# Crystals of space group Amm2 with a desired shear modulus

Using UPET with PET-OMAD-S, we screen 11 crystals of space group Amm2 one by one for a shear modulus of 63.2 GPa within 6.0 GPa. Each candidate's volume per atom, taken from earlier calculations, is listed in the table.

```
candidate	volume per atom (Å³)
Sr2Zn5Pt5	17.9
TaNbV4N6	9.1
AlIn2BSb2As2	25.4
HfTaNb4N6	10.6
ZnCd3TeSe2S	27.1
Y2GaSn2As	23.0
K4Ag2AsP	28.1
Ti2Pd3MoGe3	15.1
ZnAl4Ag2Pd	15.6
Al4GaIn3As8	24.7
Nb3Zn4W3	15.1
```

Earlier results show that crystals of space group Amm2 with a larger volume per atom mostly have a lower shear modulus. The selection follows this trend. We start with K4Ag2AsP, whose shear modulus comes out as 12.7 GPa. This is too low, so a crystal with a smaller volume per atom follows: Y2GaSn2As (23.0 Å³), giving 24.8 GPa. To raise the result, the next candidate has a smaller volume per atom: ZnAl4Ag2Pd at 15.6 Å³, yielding 25.5 GPa. The result falls short of the target. Next is HfTaNb4N6, with a smaller volume per atom of 10.6 Å³, which yields 162.0 GPa. The value is too high. Ti2Pd3MoGe3, with a larger volume per atom (15.1 Å³), gives 62.5 GPa. This crystal is the one sought, and the search ends.